The search concerns NbRuO4 (Cmmm) and asks which pressure brings its lattice parameter b to 6.4996 Å, within 0.0100 Å. The answer is obtained from PBE calculations in VASP 6.6.1. Calculations are available only at 0, 5, 10 and 15 GPa.

The search begins at 10 GPa, where the result is 6.5590 Å. Pressure usually shortens the lattice parameters, as is known. As the value so far is too high, the search continues with 15 GPa, which produces 6.5049 Å. This meets the target of 6.4996 Å. The search ends at 15 GPa, with 6.5049 Å, after two runs.